## Identifying, among crystals that contain zirconium, a crystal with a given volume per atom

To find which of 10 crystals that contain zirconium reaches a volume per atom of 20.895 Å³ to within 0.300 Å³, candidates were calculated in turn using r2SCAN+D3(BJ) as implemented in VASP 6.6.1. The following table lists the candidates with their previously known mean atomic masses.

```
candidate   structure  mean atomic mass (u)
ZrSnSe2S2          Pm                    72
ZrMo2O8         P-3m1                    37
Zr4HfPtS12       C2/m                    62
ZrNCl            R-3m                    47
ZrHfTeSeS2         Pm                    90
ZrSn3Se7S          Cm                    86
ZrPt2S6         P-31m                    75
ZrHfTi2S8        P2/m                    52
ZrHfTi2Se8       P3m1                    83
ZrHf2Se3S3       P3m1                    87
```

In earlier results for crystals that contain zirconium, the mean atomic mass and the volume per atom mostly rise together, and this relation guided which candidate came next.

The initial candidate, Zr4HfPtS12, has a calculated volume per atom of 22.138 Å³. The value being too high, the search turns to ZrHfTi2S8, which has a lower mean atomic mass (52 u). Its calculated value is 20.770 Å³. This crystal is therefore the one that was sought, and the search ended there.